At which share of Sn replaced by Ti does the maximum zone-centre vibration frequency of SnS2 (CdI2 type) reach 373 cm⁻¹, within 2 cm⁻¹? Runs with r2SCAN+D3(BJ) in VASP answer this. The choice is limited to 0, 33.3, 66.7 and 100 %, since calculations are possible at these settings and at no others.

The first run, at 33.3 %, gives 348 cm⁻¹. Too low, but the direction is not yet clear from a single run. A second run at 100 % gives 383 cm⁻¹. Drawing a straight line through the last two results puts the target near 81 %. The run at 66.7 %, the nearest setting, gives 372 cm⁻¹. Since the result is within the tolerance, the search ends.

The following table gathers these runs in the order in which they were made.

```
share replaced (%)  max. vibration at Γ (cm⁻¹)
33.3                                       348
100                                        383
66.7                                       372
```